The lattice parameter a of GaInO3 (I4/mcm) is calculated at several values of pressure with SevenNet-l3i5 in SevenNet 0.13.0, until it reaches 5.47 Å to within 0.01 Å. Calculations are available only at 0, 3, 6, 9 and 12 GPa.

A first run at 0 GPa yields 5.51 Å.

At this stage the result is too high. It is known that pressure usually shortens the lattice parameters, so the search moved to 3 GPa, which gave 5.45 Å. The target of 5.47 Å falls between the results of two adjacent settings, 0 GPa and 3 GPa, and no available setting lies between these. Neither result is within the tolerance. The best available is 3 GPa, giving 5.45 Å, and a straight-line estimate places the target near 2.0 GPa.